**Finding the share of Si replaced by Sn at which Si3Ge3N8 (P-6) reaches a target band gap**

At what share of Si replaced by Sn does Si3Ge3N8 (P-6) reach a band gap of 2.1 eV, within 0.1 eV? Calculations with PW91 in SIESTA 5.4.2 can answer that, as follows. All structures used here come from an earlier relaxation with PBEsol. The set of settings is fixed at 0, 33.3, 66.7 and 100 %, and runs outside that set are not possible.

Starting at 100 %, the calculation gives 0.8 eV.

The first run used a setting at one end of the range, and its value came out too low. That leaves only the settings on one side, so the next run uses 66.7 %. It gives 1.4 eV.

The linear estimate from the last two runs is about 28 %. The nearest setting I can use is 33.3 %, and it gives 2.2 eV.

That falls within the tolerance around the target, which ends the search.